We look for the share of Si replaced by In that gives NiSi (P2_13) a distance to the site's neighbours of 2.6099 Å, within 0.0006 Å, using PBE calculations in VASP 6.6.1. You may choose from 0, 6.25, 12.5 and 25 %, and no other settings are possible.

A first calculation at 6.25 % yields 2.5998 Å. Next, to find out which way to move from a value that is too low, we run at 25 %: 2.6117 Å. Between 6.25 % and 25 % the target must be crossed, so we run at 12.5 % and obtain 2.6102 Å. This result lies within the tolerance, and the search ends here. An interpolated setting for exactly 2.6099 Å would be about 12.32 %.